Finding a crystal with a given substitution energy among point defects in crystals that contain yttrium

The question was which of 14 point defects in crystals that contain yttrium has a substitution energy of 6.132 eV, within 0.200 eV. The substitution energy was calculated with r2SCAN+rVV10 in the unnamed code, for one candidate at a time. For each candidate the change in volume per atom was known beforehand from earlier calculations, as shown in the following table.

```json
[
  {"candidate": "YScSi2O7", "crystal structure": "C2", "defect": "Fe-doped, cell of 33 atoms", "change in volume (%)": 1.21},
  {"candidate": "Y3Ge5", "crystal structure": "P-62c", "defect": "Lu-doped, cell of 32 atoms", "change in volume (%)": -0.51},
  {"candidate": "YScInN3", "crystal structure": "Imm2", "defect": "Sn-doped, cell of 54 atoms", "change in volume (%)": -0.16},
  {"candidate": "Y3BiO3", "crystal structure": "C2/m", "defect": "P-doped, cell of 28 atoms", "change in volume (%)": 3.93},
  {"candidate": "Y2O3", "crystal structure": "C2/m", "defect": "Lu-doped, cell of 30 atoms", "change in volume (%)": -0.59},
  {"candidate": "Y2CN2O2", "crystal structure": "P6_3/mmc", "defect": "Al-doped, cell of 42 atoms", "change in volume (%)": 2.59},
  {"candidate": "YC2", "crystal structure": "I4/mmm", "defect": "O-doped, cell of 24 atoms", "change in volume (%)": -0.06},
  {"candidate": "YB4", "crystal structure": "P4/mbm", "defect": "Zr-doped, cell of 40 atoms", "change in volume (%)": -1.08},
  {"candidate": "SrYCuSe3", "crystal structure": "Cmcm", "defect": "Zn-doped, cell of 36 atoms", "change in volume (%)": 0.48},
  {"candidate": "Y2C3N6", "crystal structure": "C2/m", "defect": "Ge-doped, cell of 33 atoms", "change in volume (%)": 5.29},
  {"candidate": "YGa5Co", "crystal structure": "P4/mmm", "defect": "Fe-doped, cell of 28 atoms", "change in volume (%)": 0.18},
  {"candidate": "LaYAl2O6", "crystal structure": "R32", "defect": "Si-doped, cell of 40 atoms", "change in volume (%)": -0.87},
  {"candidate": "YGaO3", "crystal structure": "Pnma", "defect": "Ge-doped, cell of 40 atoms", "change in volume (%)": 1.24},
  {"candidate": "LaYO3", "crystal structure": "R32", "defect": "Sr-doped, cell of 30 atoms", "change in volume (%)": 1.61}
]
```

Among point defects in crystals that contain yttrium, earlier results indicate that the substitution energy is mostly higher where the change in volume per atom is larger. This served as a guide in the search.

The search was started with Sr-doped LaYO3, which gave 4.406 eV. Too low, so the search moved to a larger change in volume per atom, choosing Al-doped Y2CN2O2 at 2.59 %. It gave 3.757 eV. Against the rule of thumb, Al-doped Y2CN2O2 took the result further from the target. Evidently the change in volume per atom is not the only thing that matters, and the search went on. To bring the result up, P-doped Y3BiO3 was taken next, as its change in volume per atom of 3.93 % is larger. It gave 4.136 eV. Too low a result was obtained, and the next candidate, Ge-doped Y2C3N6, was picked for its larger change in volume per atom of 5.29 %. Its result is 6.011 eV. This crystal is therefore the one that was looked for, and the search was ended there.